The question here is which biaxial strain in the (0001) plane gives GaInP2 (R3m) a minimum direct gap of 1.31 eV, within 0.02 eV, and we settled it with HSE06@PBE calculations in GPAW. We took structures that had already been relaxed with PBE. The available runs are restricted to -2, -1, 0, +1 and +2 %, and intermediate settings were not computed.

We started at 0 %, which gives 1.24 eV. The value is below the target, but a single run gives no direction, so we tried +2 % next and obtained 0.99 eV. A straight line through the last two runs reaches the target at about -0.6 %. The nearest available setting is -1 %, which gives 1.31 eV. With this the target of 1.31 eV is met within the tolerance, and the search is complete.